**Searching crystals of space group Pmm2 that contain germanium for a target volume per atom**

Target: a volume per atom of 11.5 Å³, within 0.5 Å³. The candidates are 12 crystals of space group Pmm2 that contain germanium. Their volume per atom is calculated one by one with WC in SIESTA. Known values of the mean atomic mass for the candidates are these.

<table>
<tr><th>candidate</th><th>mean atomic mass (u)</th></tr>
<tr><td>HfTi3Si2Ge2</td><td>65.44</td></tr>
<tr><td>TiNbGe2</td><td>71.51</td></tr>
<tr><td>SiGe2C</td><td>46.34</td></tr>
<tr><td>ZrHf2GeO8</td><td>54.07</td></tr>
<tr><td>GePbSeS</td><td>97.72</td></tr>
<tr><td>Ni2SiGe</td><td>54.53</td></tr>
<tr><td>TiWGe2</td><td>94.24</td></tr>
<tr><td>Ge4TeSe2S</td><td>76.02</td></tr>
<tr><td>Ni4Si3Ge</td><td>48.96</td></tr>
<tr><td>ZrTi3Si2Ge2</td><td>54.53</td></tr>
<tr><td>TiVGe2</td><td>61.02</td></tr>
<tr><td>ZrTiSiGe</td><td>59.95</td></tr>
</table>

The candidates are crystals of space group Pmm2 that contain germanium. For such crystals of space group Pmm2 that contain germanium, earlier results link a higher mean atomic mass with a larger volume per atom in most cases. The choice relies on this link.

1. The search starts with HfTi3Si2Ge2. The result is 15.8 Å³.
2. The result is too high. Next comes Ni4Si3Ge, with a lower mean atomic mass of 48.96 u. Its value is 11.8 Å³.

This is the crystal sought. The search is complete.